The question for Sb2Te2Se (R-3m) is which biaxial strain in the (0001) plane gives a strain normal to the plane of 1.427 % within 0.300 %. Runs with SevenNet-l3i5+D3(BJ) in SevenNet settle it. The setting can take the values -2, -1, +1 and +2 %, and runs at intermediate settings are not possible.

The first run, at -2 %, gives 2.859 %. So far the result is too high. It is known that a crystal that is stretched in a plane usually gets thinner across it. This points to -1 % as the next setting, which yields 1.423 %. The target is reached at -1 %, where the value is 1.423 %.